### Finding the pressure that gives CrMo3CN3 (Pm) a chosen lattice parameter b

The question for CrMo3CN3 (Pm) is at which pressure its lattice parameter b reaches 2.8225 Å, within 0.0008 Å. We answer it with PBEsol calculations in VASP. Runs exist for 0, 1.5, 3 and 6 GPa and for no other settings, so the question has to be answered on this grid.

Our first run is at 3 GPa. It gives 2.8159 Å. Our current result is too low. We know from physics that pressure usually shortens the lattice parameters. This points to 1.5 GPa as the next setting, and the calculation gives 2.8200 Å. A straight line through the last two runs reaches the target at about 0.6 GPa. The nearest setting available is 0 GPa, which gives 2.8241 Å. The search therefore ends without a setting that reaches the target within the tolerance. The results for 0 GPa and 1.5 GPa, which sit next to each other in the range, bracket the target of 2.8225 Å, but both lie outside the tolerance. The best we can report is 0 GPa, with 2.8241 Å, and a linear interpolation places the target at roughly 0.6 GPa.